# Search over biaxial strain in the (0001) plane for a target in-plane stress of GaAlN2 (P3m1)

This section determines the biaxial strain in the (0001) plane for which GaAlN2 (P3m1) has an in-plane stress of -11.287 GPa, with a tolerance of 1.000 GPa. The calculations were done with CP2K 2026.2 at the optB88-vdW level. Permitted settings for the runs: -2.4, -1.2, +1.2 and +2.4 %.

A first calculation at +1.2 % yields 4.912 GPa. The last value is too high. Because more stretching needs more tensile stress, the search moves to -1.2 %. The result there is -5.328 GPa. A straight line through the last two points meets the target at about -2.6 %, so the next run is at -2.4 %, the nearest available setting. It gives -11.228 GPa. The result is within the tolerance, so no further runs are needed. Total: three runs.